For Hf3SiO8 (Immm), find the strain along [010] under uniaxial stress that gives a density of 8.48 g/cm³, to within 0.01 g/cm³. You compute each setting with PBEsol in Quantum ESPRESSO 7.5. Only the settings -1.6, -0.8, 0, +0.8 and +1.6 % are available for runs.

A first calculation at 0 % gives 8.59 g/cm³. So far the result is too high. We know that stretching a crystal usually lowers its density. This tells us which side to search, and the next run uses +1.6 %, which gives 8.48 g/cm³. The value is within the tolerance, and the search ends after two runs.